### Pressure as a means of setting the lattice parameter a of MnHgPb2O4 (P4/mmm)

The question taken up next concerns MnHgPb2O4 (P4/mmm): which pressure gives it a lattice parameter a of 3.7285 Å, to within 0.0040 Å? It is settled by calculations with PBE in VASP. Calculations are available at 0, 2.5, 5 and 7.5 GPa and at no other settings.

The first run, at 0 GPa, gives 3.7620 Å.

The value so far is too high. Since pressure usually shortens the lattice parameters, the next setting is 5 GPa, which gives 3.7002 Å.

Fitting a straight line to the last two runs gives an estimate of about 2.7 GPa for the target. With 2.5 GPa as the nearest available setting, the result is 3.7289 Å.

With this result inside the tolerance, the search stops here, having taken three runs.